Goal: the pressure at which the lattice parameter a of SrTiO3 (cubic perovskite) reaches 3.78 Å, within 0.01 Å. Calculations with PBEsol in VASP 6.6.1 answer this. The available settings are limited to 0, 5, 10 and 20 GPa.

Run 1 at 0 GPa gives 3.90 Å. It is known that pressure usually shortens the lattice parameters. With the value too high, the next setting is 10 GPa, and it gives 3.83 Å. A linear estimate from the last two runs puts the target near 17.1 GPa. We run at 20 GPa, the closest available setting, and get 3.78 Å. That lies within tolerance of the target of 3.78 Å. The search ends after three runs.